Going through crystals with the zinc-blende structure to match a shear modulus

The goal is to find, among 15 crystals with the zinc-blende structure, one with a shear modulus of 32 GPa to within 3 GPa. We compute the shear modulus candidate by candidate, using PET-MAD-S 1.6 in UPET.

From earlier calculations we already know the volume per atom of each candidate:

| candidate | volume per atom (Å³) |
|---|---|
| InN | 15.6 |
| CdSe | 28.9 |
| MgSe | 26.4 |
| AlP | 20.5 |
| GaAs | 22.8 |
| CdS | 25.4 |
| BeSe | 17.2 |
| BP | 11.7 |
| CuTe | 24.9 |
| BeS | 14.4 |
| SnC | 16.1 |
| TiC | 13.1 |
| InAs | 28.4 |
| ZnS | 19.6 |
| ZnSe | 22.7 |

We can lean on earlier results here. For crystals with the zinc-blende structure, a larger volume per atom mostly comes with a lower shear modulus.

The search opens with BP, with a shear modulus of 156 GPa.

That is too high, so a crystal with a larger volume per atom comes next: InAs, with a volume per atom of 28.4 Å³. It gives 23 GPa.

If the change between the last two results were linear, the target would sit at a volume per atom of about 27.3 Å³. Among those left, MgSe is closest at 26.4 Å³. It gives 17 GPa.

That didn't go as expected. With MgSe we landed further from the target, so clearly the volume per atom isn't all that matters. Being below the target, the result points to a smaller volume per atom. For CuTe (volume per atom 24.9 Å³), the calculation gave 15 GPa.

So CuTe is a step the wrong way, which tells us there's more to this than the volume per atom. With the result below the target, the search moves to a smaller volume per atom and takes ZnSe (22.7 Å³), which gives 30 GPa.

So this is the crystal we were looking for.